Screening of crystals of space group I4mm for a specified shear modulus

Which of 10 crystals of space group I4mm comes to a shear modulus of 98 GPa, within 4 GPa, was determined through successive PET-OMat-S calculations in UPET, one candidate per run. Earlier calculations give the volume per atom for each candidate, as shown below.

```
candidate    volume per atom (Å³)
LaRhSn3                      25.6
Fe2NiRu2                     12.5
CoNiRuSi6                    13.8
Fe2Co2Ni                     11.2
Zn2Fe3RuGe2                  12.7
YbNi2SiGe                    15.2
HfTi3CrN5                    10.0
BaAl3Cu                      22.2
NbW2Si3Ge3                   14.9
NdIrGe3                      20.0
```

For crystals of space group I4mm, earlier calculations indicate that the shear modulus is mostly lower where the volume per atom is larger. The search made use of this.

Starting with BaAl3Cu, the calculation gives a shear modulus of 31 GPa.

As the value is below the target, CoNiRuSi6 is chosen next for its smaller volume per atom of 13.8 Å³, and it gives 46 GPa.

The value being too low, the search turns to HfTi3CrN5, which has a smaller volume per atom (10.0 Å³). Its calculated value is 138 GPa.

From the last two results, a linear estimate points to a volume per atom of about 11.7 Å³. Among the crystals not yet calculated, Fe2Co2Ni lies nearest, at 11.2 Å³, and gives 49 GPa.

The search ended without a match. Taken together, the results and the rule that guided the search place the sought crystal at a volume per atom between 10.0 Å³ and 11.2 Å³, yet none of the remaining candidates falls within that interval. The closest value obtained was that of HfTi3CrN5, at 138 GPa.